For LiNbS3 (R-3), the strain along [1-100] under uniaxial stress is adjusted until the volume per atom comes to 18.984 Å³, within 0.010 Å³. The volume per atom is calculated with PBEsol in VASP 6.6.1. Runs are available only at -1.5, -0.75, 0, +0.75 and +1.5 %.

The first run, at +0.75 %, gives 18.955 Å³.

So far the result is too low. Because stretching a crystal usually gives it more volume, the search moved to +1.5 %. That run gave 19.020 Å³.

The search ends without a match. The target of 18.984 Å³ falls between the results for +0.75 % and +1.5 %. These are adjacent settings. Neither is within the tolerance. +0.75 % comes closest, at 18.955 Å³. Interpolating linearly gives about +1.08 %.